For LaTaPb2O6 (C2/m), we need the biaxial strain in the (001) plane at which its minimum direct gap comes to 2.311 eV within 0.005 eV. We find it with r2SCAN runs in GPAW. The available settings are -2.4, -1.2, 0, +1.2 and +2.4 %, and runs are limited to these.

A first run at 0 % returns 2.385 eV.

That is too high, and one run does not show which way to go, so a second run follows at +1.2 %. It gives 2.349 eV.

The linear estimate from the last two runs is about +2.5 %. At +2.4 %, the nearest setting available, the result is 2.311 eV.

That is close enough to the target of 2.311 eV, and the search stops here.